Finding the biaxial strain in the (001) plane at which InPt5P (P4/mmm) reaches a given strain normal to the plane

Which biaxial strain in the (001) plane gives InPt5P (P4/mmm) a strain normal to the plane of 0.89 %, within 0.20 %? Runs with MACE-MPA-0 in MACE settle the question. Calculations are available only at the following settings: -1.5, -0.75, +0.75 and +1.5 %.

A first run is made at +1.5 %. It gives -1.51 %. The value so far is too low. Since a crystal that is stretched in a plane usually gets thinner across it, the next run uses +0.75 %, which gives -0.77 %. A straight line through the two latest runs gives about -0.93 %. Rounded to the nearest setting, -0.75 %, the run yields 0.78 %. The result meets the target of 0.89 % within the tolerance, so no further run is needed. The search took three runs.

The complete sequence of runs is summarised below.

| strain (%) | normal strain (%) |
|---|---|
| 1.5 | -1.51 |
| 0.75 | -0.77 |
| -0.75 | 0.78 |